**Which of the crystals that contain lithium reaches the wanted density of states near the Fermi level**

Out of 9 crystals that contain lithium, one with a density of states near the Fermi level of 0.6 states/eV per atom is sought, within 0.1 states/eV per atom. Each candidate is calculated in turn with LDA in Quantum ESPRESSO 7.5. The structures were relaxed with a different method, PBE, before these calculations. The known mean atomic masses of the candidates are listed below.

\begin{tabular}{lrr}
\hline
candidate & structure & mean atomic mass (u) \\
\hline
Li4MoO4 & I4/m & 20.86 \\
LiGa2Ru & Heusler & 61.86 \\
LiLaAg & P-6m2 & 84.57 \\
LiFePd2O4 & C2/m & 42.45 \\
LiZn & Fd-3m & 36.16 \\
NaLiAl2Se4 & P4/mmm & 49.97 \\
Li4NbO4 & I4/m & 20.52 \\
Li3In2 & R-3m & 50.09 \\
Li2F & CdI2 type & 10.96 \\
\hline
\end{tabular}

Earlier results for crystals that contain lithium show that those with a higher mean atomic mass mostly have a higher density of states near the Fermi level. This guides the choice of the next candidate.

The search starts with Li4MoO4, which gives 0.3 states/eV per atom. Since the value is too low, LiFePd2O4 is chosen next for its higher mean atomic mass, 42.45 u. It gives 0.5 states/eV per atom. This crystal meets the target, which ends the search after two runs.